We want the biaxial strain in the (0001) plane at which the strain normal to the plane of ZrHfSnS6 (P3m1) comes to 1.0 %, give or take 0.1 %, and we are finding it with PBE+D3(BJ) in VASP. Only -2, -1, +1 and +2 % are open to us as settings for the runs.

The first run, at +2 %, gives -1.0 %.

So far the result is too low. Since a crystal that is stretched in a plane usually gets thinner across it, we moved to -1 % next, and that gave 0.5 %.

The linear estimate from the two most recent runs is about -2.0 %, so we went to the nearest available setting, -2 %. That gives 1.0 %.

This meets the target of 1.0 % within the tolerance, and the search is finished.